## Density of Nb3V2N5 (R-3m) as a function of pressure

This part of the data set records a search for the pressure that brings the density of Nb3V2N5 (R-3m) to 7.802 g/cm³, to within 0.007 g/cm³, using calculations with PBEsol in VASP. Because runs are possible only at 0, 2, 4 and 6 GPa, any setting outside this list lies beyond what the data set can address.

The first run, at 0 GPa, gives 7.712 g/cm³. The value so far was too low, and since pressure raises the density, the search moved to 2 GPa, which gave 7.760 g/cm³.

A linear estimate from the last two runs places the target near 3.7 GPa, so the next run is made at the nearest available setting, 4 GPa. It yields 7.804 g/cm³. As this lies within the tolerance of the target, the search ended at this point.